I looked for a crystal among 16 crystals of two elements with a bulk modulus of 300.2 GPa within 10.0 GPa, calculating one candidate at a time with HSE06 in the unnamed plane-wave code. For each candidate, the volume per atom is known from previous calculations:

| candidate | structure | volume per atom (Å³) |
|---|---|---|
| In2Ni | P4/mmm | 19.511 |
| Ti3Ag5 | Amm2 | 17.420 |
| Cu7Ge | Fm-3m | 12.312 |
| TaNb3 | Fm-3m | 17.880 |
| CdTe | R3m | 35.355 |
| VPt2 | Immm | 14.228 |
| TaNb5 | F-43m | 18.436 |
| Cr2Al | I4/mmm | 12.201 |
| Al2Ru | Fddd | 13.625 |
| V7Co | I4/mmm | 12.490 |
| Ta4W5 | P-3m1 | 16.657 |
| MoC | NiAs type | 10.225 |
| Pt3Re | I4/mmm | 14.756 |
| NiSi2 | fluorite | 13.012 |
| RuO2 | rutile | 10.204 |
| NbMo3 | Fm-3m | 15.865 |

The choice of candidates rests on earlier results for crystals of two elements: those with a larger volume per atom mostly have a lower bulk modulus. The search begins with V7Co, whose bulk modulus is 221.0 GPa. Too low. I moved to a smaller volume per atom with RuO2 (10.204 Å³), which gives 302.4 GPa. This crystal is the one being sought, so the search ends after two runs.